The biaxial strain in the (001) plane at which the density of SiPbO3 (cubic perovskite) attains 9.29 g/cm³, within 0.01 g/cm³, was located by means of rMS-RPBEl calculations in VASP. Runs are available at -4.5, -3, -1.5 and 0 % and at no other settings.

We began at 0 %, which yielded 9.01 g/cm³. The next setting, −3 %, was selected on physical grounds: the value so far was too low, and stretching a crystal usually lowers its density. This run gave 9.20 g/cm³.

A straight line through the last two points reaches the target at about −4.4 %. The nearest available setting is −4.5 %, which gave 9.29 g/cm³. With this value inside the tolerance, the search was concluded.

The table below lists all runs described above in the order in which they were carried out.

| strain (%) | density (g/cm³) |
|---|---|
| 0 | 9.01 |
| −3 | 9.20 |
| −4.5 | 9.29 |